Finding the biaxial strain in the (11-20) plane that gives AlInO3 (R3c) a target volume per atom

For AlInO3 (R3c) we ask which biaxial strain in the (11-20) plane gives a volume per atom of 10.44 Å³ within 0.03 Å³. The answer comes from a series of PBEsol calculations carried out in SIESTA. The available settings are 0, +1.5, +3 and +4.5 %, and no others can be used for a run.

Our first calculation is at 0 %. It gives 10.25 Å³.

The value so far is too low. Since stretching a crystal usually gives it more volume, the next run uses +1.5 %, which gives 10.46 Å³.

With 10.46 Å³ at +1.5 %, we are within range of 10.44 Å³, and the search ends after two runs.

Interpolated between the runs, exactly 10.44 Å³ corresponds to about +1.36 %.